Among 12 crystals that contain phosphorus, we look for one whose volume per atom comes to 25.8 Å³, with a tolerance of 0.4 Å³. We compute the volume per atom candidate by candidate, using HISS in the unnamed plane-wave code. The table below lists the known mean atomic mass of each candidate.

| candidate | mean atomic mass (u) |
|---|---|
| GaP (rock salt) | 50.35 |
| B4AsP3 (Cm) | 26.39 |
| CaCuP (P6_3/mmc) | 44.87 |
| ZnGeP2 (I-42d) | 49.99 |
| CdGeP2 (I-42d) | 61.75 |
| Ag3P (ReO3 type) | 88.65 |
| CdGeAsP (I2_12_12_1) | 72.73 |
| Ga4Sb3P (P-43m) | 84.39 |
| Al2Ga4P3N3 (P3m1) | 38.98 |
| Al3InP4 (Pmm2) | 39.96 |
| Al2GaIn2P5 (R3m) | 50.82 |
| Al6SbAs4P (P3m1) | 51.19 |

For crystals that contain phosphorus, earlier results link a higher mean atomic mass to a larger volume per atom in most cases, and this guides the choice.

The search opens with Al2GaIn2P5, which gives 22.1 Å³.

Since the last value is too low, the next candidate is CdGeP2, with a higher mean atomic mass of 61.75 u. We obtain 22.1 Å³.

Because the result is too low, we move to a higher mean atomic mass and choose CdGeAsP (72.73 u). Its result is 23.4 Å³.

This is below the target, so we pick a crystal with a higher mean atomic mass next: Ga4Sb3P, with a mean atomic mass of 84.39 u. It gives 26.0 Å³.

That is close enough to 25.8 Å³, and the search ends with this crystal.